### Si3GeO8 (P2/m): the strain along [100] under uniaxial stress required for a given band gap

The strain along [100] under uniaxial stress at which the band gap of Si3GeO8 (P2/m) reaches 3.78 eV, within 0.01 eV, was determined by calculations with PBEsol in GPAW. The answer has to be looked for among 0, +1, +2 and +3 %, since runs are possible at these settings only.

The search was started at 0 %, where 3.84 eV was obtained.

Since the first run already used an extreme setting and its value came out too high, the search could only continue in one direction. The next run was made at +2 %, which gave 3.78 eV. The tolerance is met by this value, so the search was concluded.